**Finding the biaxial strain in the (100) plane that gives SiGe5N8 (Pm) a chosen band gap**

We seek the biaxial strain in the (100) plane at which SiGe5N8 (Pm) has a band gap of 3.095 eV, to within 0.020 eV, and determine it with r2SCAN calculations in the unnamed plane-wave code. The geometry of each crystal comes from an earlier relaxation with PBEsol, which is a different method from the one used here. For this question the available settings are -2, -1, 0, +1 and +2 %, and the answer must be drawn from among them.

Starting at +2 %, we find 2.708 eV. A value that is too low at the very edge of the range leaves only one side to search. Of the settings on that side, +1 % comes next. It gives 2.883 eV.

A linear estimate from the last two runs places the target near -0.2 %. We take the nearest available setting, 0 %, and obtain 3.006 eV. Drawing a straight line through the last two results, we expect the target at about -0.7 %. The closest setting we can use is -1 %. It gives 3.085 eV. With this result inside the tolerance, the search is complete. It took four runs.